Strain along [0001] under uniaxial stress and the volume per atom of Si3N4 (P6_3/m)

The target is a volume per atom of 10.399 Å³ for Si3N4 (P6_3/m), within 0.007 Å³. To find the strain along [0001] under uniaxial stress that gives it, runs with PET-OMAD-S+D3(BJ) in UPET were made. Only the following settings are available for the runs: 0, +0.75, +1.5 and +2.25 %.

Starting at 0 %, the calculation yields 10.354 Å³.

Because stretching a crystal usually gives it more volume, a value that is too low calls for a move toward +1.5 %. The run there gives 10.446 Å³.

The last two runs, joined by a straight line, point to about +0.73 %. Taking the nearest setting, +0.75 %, gives 10.401 Å³.

Since the result falls within the tolerance of the target, the search ends.